Question: for which strain along [100] under uniaxial stress is the band gap of Y3Al2GaIn2N8 (Cm) equal to 1.28 eV, within 0.01 eV? I settle it with calculations at the PBEsol level in VASP 6.6.1. For the calculations, I am limited to -2.4, -1.2, 0, +1.2 and +2.4 %.

My first calculation is at 0 %, and the result is 1.26 eV. The result falls short of the target. I do not yet know the direction, so I try +2.4 % next, giving 1.13 eV.

The direction was wrong, so my next run is at -1.2 %, on the opposite side, giving 1.28 eV. That is close enough to the target of 1.28 eV, and I stop.